**Tuning the mean nearest-neighbour distance of HfTi3O8 (Cmmm) by changing the biaxial strain in the (100) plane**

In this example we wanted to know at which biaxial strain in the (100) plane the mean nearest-neighbour distance of HfTi3O8 (Cmmm) reached 1.9897 Å, within 0.0030 Å. We answered this with r2SCAN calculations in VASP. We restricted ourselves to -3, -1.5, 0, +1.5 and +3 %, because no calculations could be carried out at any other setting.

We began with a run at −1.5 %, which gave 1.9502 Å.

At this point the value was too low. We knew that stretching a crystal usually moves its atoms apart, so we chose 0 % as the next setting, on the side that this pointed to. It gave 1.9670 Å.

From the last two points, a straight line gave about +2.0 % for the target. The nearest available setting was +1.5 %. It gave 1.9798 Å.

The last two runs defined a straight line, which met the target at about +2.7 %. We chose +3 % as the nearest setting, and it gave 1.9910 Å.

That result fell within the tolerance of the target, and we ended the search after four runs.